The task is to find the biaxial strain in the (001) plane at which Ba3HfTi2O9 (Pmm2) has a density of 6.48 g/cm³, to within 0.01 g/cm³. The calculations use MACE-MPA-0 in MACE 0.3.16. The available settings are -0.8, 0, +0.8 and +1.6 %, and no others can be used for a run.

We begin with 0 %, which gives 6.59 g/cm³.

At this point the value is too high. Recall that stretching a crystal usually lowers its density. Following this, we move to +0.8 %, which gives 6.53 g/cm³.

Drawing a straight line through the last two points, we expect the target at about +1.47 %. At +1.6 %, the nearest setting we can use, the result is 6.48 g/cm³.

This matches the target of 6.48 g/cm³ within the tolerance, so the search stops after three runs.